The task is to find the share of Cl replaced by Br for which the mean nearest-neighbour distance of CsCdCl3 (cubic perovskite) equals 2.87 Å, allowing 0.01 Å. Runs are done with PBEsol in CP2K. We are restricted to 0, 33.3, 66.7, 83.3 and 100 %. Any other setting cannot be run.

First run at 100 %: 2.99 Å.

An end setting was used first and its value is too high. Only one side is left to search, and 83.3 % comes next, with 2.94 Å.

A straight line through the last two runs reaches the target at about 60 %. Nearest available setting is 66.7 %, which gives 2.92 Å.

The last two runs, joined by a straight line, meet the target at roughly 25 %. Using 33.3 %, the nearest available, gives 2.87 Å.

This is close enough to 2.87 Å, so the search ends here, after four runs.